Searching single layers for a target ionisation energy

Using PBEsol in VASP, we calculate the ionisation energy of 12 single layers one at a time until we find one that reaches 5.46 eV within 0.09 eV.

From earlier calculations we already know the band gap of each candidate, as listed in the following table.

| candidate | band gap (eV) |
|---|---|
| Al4Se3S | 1.962 |
| InSiS3 | 1.993 |
| LaClO | 4.214 |
| CaHgCl4 | 2.648 |
| Bi4Se3S3 | 0.990 |
| ZrTiSeS2O3 | 0.446 |
| WMo2Se2S4 | 1.747 |
| AlFeP2S6 | 0.146 |
| Ge2Bi2Te5 | 0.853 |
| GeSnS4 | 0.951 |
| Hf4TiSnS12 | 0.438 |
| PdSe2 | 1.415 |

Our choice is guided by earlier results for single layers, in which a larger band gap mostly went along with a higher ionisation energy.

We start with AlFeP2S6, whose ionisation energy comes out as 4.43 eV.

Since the value is too low, the search turns to a larger band gap, choosing PdSe2 (1.415 eV). It gives 5.44 eV.

The result lies close enough to the target of 5.46 eV, and this crystal is therefore the one sought.